**Finding the biaxial strain in the (001) plane that gives LaN (rock salt) a set density**

We sought the biaxial strain in the (001) plane at which the density of LaN (rock salt) reached 6.701 g/cm³ to within 0.010 g/cm³, using PBE+D3(BJ) calculations in SIESTA 5.4.2. The available runs covered 0, +1, +2 and +3 % and no other settings.

A first run at 0 % gave 6.880 g/cm³. +1 % came next and gave 6.789 g/cm³. It was chosen because the value had been too high and stretching a crystal usually lowers its density. Following a straight line through the previous two runs to about +2.0 %, we ran at the nearest setting, +2 %, and obtained 6.695 g/cm³. That result lay close enough to the target of 6.701 g/cm³, so no further runs were made.

The following table records each run in the sequence in which it was performed.

| strain (%) | density (g/cm³) |
|---|---|
| 0 | 6.880 |
| 1 | 6.789 |
| 2 | 6.695 |